Here we search 13 crystals of space group Cm for an electronic permittivity of 7.17. The tolerance is 0.20. We calculate one candidate after the other with r2SCAN in the unnamed plane-wave code. From earlier calculations, each candidate has a known band gap. The table collects them.

```
candidate    band gap (eV)
GaIn3Te2S4           2.048
ScInO3               3.066
YScAlGaN4            1.851
LuYO3                4.355
MgCdTeS              1.721
Zn2AlAgSeS3          2.216
AlGa3AsP3            1.759
ScAlO3               3.583
Na2LiTaSe3S          3.061
ScGaO3               3.478
Sc3Ga2InN6           1.706
Li2MgSiSe3S          2.957
MgCd5S6              1.890
```

Earlier results for crystals of space group Cm link the two properties the opposite way: a larger band gap mostly comes with a lower electronic permittivity. This holds for crystals of space group Cm, and we use it to guide the choice.

The first candidate is GaIn3Te2S4. Its electronic permittivity comes out as 5.47.

We are below the target. So we look for a smaller band gap. Sc3Ga2InN6, at 1.706 eV, gives 8.38.

A linear estimate through the last two points gives a band gap of about 1.848 eV. Among the remaining crystals, YScAlGaN4 is nearest (1.851 eV). We get 7.10.

The search is over after three runs: this crystal is the one we were looking for.